**Crystals of space group Cmcm: search for a set maximum zone-centre phonon frequency without LO shift**

Which of 9 crystals of space group Cmcm had a maximum zone-centre phonon frequency without LO shift of 232 cm⁻¹, to within 20 cm⁻¹, was determined by calculating one candidate at a time with CHGNet 0.3.0 in the chgnet package. Before the search, the mean nearest-neighbour distance of each candidate was known from earlier calculations. The values were these.

```
candidate  mean nearest-neighbour distance (Å)
VGa                                      2.538
NbAsO4                                   1.911
BiAsO4                                   1.824
C                                        1.538
K2SeOF4                                  2.125
CuSeO4                                   1.728
MgSeO4                                   1.731
Si                                       2.350
CdSeO4                                   1.779
```

The choice of candidates followed earlier results for crystals of space group Cmcm, in which a larger mean nearest-neighbour distance mostly came with a lower maximum zone-centre phonon frequency without LO shift.

CuSeO4 was calculated first and gave 696 cm⁻¹. This was too high, so a crystal with a larger mean nearest-neighbour distance came next: Si, with 2.350 Å. It gave 375 cm⁻¹. The value lay above the target. VGa, with a larger mean nearest-neighbour distance of 2.538 Å, was calculated next and gave 231 cm⁻¹. This crystal met the tolerance, and the search stopped after three runs.